Which strain along [1-100] under uniaxial stress brings the mean nearest-neighbour distance of TaPtSnS6 (P3m1) to 2.4725 Å, within 0.0010 Å? Calculations with rev-vdW-DF2, carried out in CP2K, settle this. The settings open to calculation are -3, -2, -1 and 0 %.

Starting at 0 %, we obtain 2.4944 Å. The value so far is too high. It is known that stretching a crystal usually moves its atoms apart. The next setting is therefore -1 %, on the side this points to. It gives 2.4866 Å. A linear estimate from the last two runs puts the target near -2.8 %. We run at -3 %, the closest available setting, and obtain 2.4726 Å. The result falls within the tolerance around the target. The search is complete after three runs.